For NbMo2 (CdI2 type), the question is which biaxial strain in the (0001) plane gives a mean nearest-neighbour distance of 2.67 Å within 0.01 Å. It is answered with PBEsol calculations, run in VASP. The choice is limited to 0, +1.2, +2.4 and +3.6 %, since these are the only settings at which runs can be made.

The first run, at 0 %, gives 2.74 Å.

The search began at the edge of the available settings, where the result came out too high. This leaves one direction open, and the run with +1.2 % gives 2.73 Å.

The last step went the right way but not far enough, so the next run is at +3.6 %, further on. It gives 2.67 Å.

The result lies within the tolerance, and the search stops here.